### The density of crystals that contain selenium: a screening study

PBE+D3(BJ) calculations in GPAW 26.7.0, done one candidate at a time, are used to find which of 12 crystals that contain selenium has a density within 0.200 g/cm³ of 5.659 g/cm³.

The table gives the known mean atomic mass of every candidate.

| candidate | structure | mean atomic mass (u) |
|---|---|---|
| TiMoSe2S2 | P3m1 | 60.98 |
| Zr2TeSe3 | P-3m1 | 91.16 |
| Na2ZnSiSe4 | P-3m1 | 56.92 |
| Ga8Te3Se3S2 | Cm | 77.60 |
| CeSeO | half-Heusler | 78.36 |
| W2Se3S | P-6m2 | 106.11 |
| ZnSe | P4/nmm | 72.18 |
| HfPdTe2Se2 | Pm | 116.34 |
| Re3WSe5S3 | Pm | 102.79 |
| Sn5Se2S8 | P-3m1 | 67.20 |
| TaBiSe2O2 | P3m1 | 96.64 |
| TiVSeS3 | P3m1 | 45.66 |

Among crystals that contain selenium, a higher mean atomic mass has mostly gone with a higher density in earlier results. This guides which candidate to try next.

The first candidate is Zr2TeSe3, and its density comes out as 6.042 g/cm³.

Since the result is above the target, the next candidate should have a lower mean atomic mass. We choose CeSeO (78.36 u), which gives 6.339 g/cm³.

Contrary to the rule of thumb, CeSeO takes us away from the target. More than the mean atomic mass is at play, so the search continues. Because the last result is too high, the next choice is ZnSe, a crystal with a lower mean atomic mass (72.18 u). It gives 5.576 g/cm³.

This matches the target of 5.659 g/cm³ within the tolerance, so this crystal is the one we were looking for, found after three runs.